Matching a required bulk modulus within crystals of space group P-6m2 that contain aluminium

Candidates: 12 crystals of space group P-6m2 that contain aluminium. The bulk modulus of each is calculated in turn with PBE in the unnamed code until one reaches 65.1 GPa within 5.0 GPa.

Candidate formation energies from earlier calculations are tabulated below.

| candidate | formation energy (eV/atom) |
|---|---|
| ScAlBi2O6 | −2.080 |
| Lu2ScAlO6 | −3.339 |
| Mg6AlSn | −0.051 |
| Y2ScAlO6 | −3.375 |
| AlGaIn2O6 | −1.958 |
| Al4As2S3 | −0.453 |
| ScAlIn2O6 | −2.340 |
| Al4P2S3 | −0.482 |
| Al4AsPS3 | −0.453 |
| MgAl7 | 0.028 |
| Al2InCuO4 | −2.078 |
| LiY6Al | −0.002 |

Among crystals of space group P-6m2 that contain aluminium, formation energy and bulk modulus mostly move in opposite directions in earlier results: a higher formation energy goes with a lower bulk modulus. The search uses this.

Lu2ScAlO6 is calculated first. Its bulk modulus is 165.9 GPa. Since the value exceeds the target, Al4P2S3 is chosen next for its higher formation energy of −0.482 eV/atom. Result: 79.6 GPa. From a straight line through the two latest results, the target corresponds to a formation energy of about −0.002 eV/atom. The next candidate is LiY6Al, at −0.002 eV/atom, with a result of 39.8 GPa. To raise the value, a crystal with a lower formation energy is taken: Al4As2S3, at −0.453 eV/atom. Its result is 69.5 GPa. The target of 65.1 GPa is met by this crystal, and the search stops here.